Our task is to find the biaxial strain in the (0001) plane at which MnSnO3 (R-3) has a strain normal to the plane of -1.3 %, within 0.3 %. Calculations with PBE, run in SIESTA, will answer it. Only the settings -3, -1.5, +1.5 and +3 % are open to calculation, and no values in between can be tried.

Our first calculation is made at +3 %. It gives -2.9 %. So far the value is too low. Physics gives a clear hint here: a crystal that is stretched in a plane usually gets thinner across it. Following that hint, we move to -1.5 % and obtain 1.6 %.

The last two points, joined by a straight line, reach the target at about +1.4 %. At +1.5 %, the nearest setting, the result is -1.5 %. This meets the tolerance, and no further runs are needed.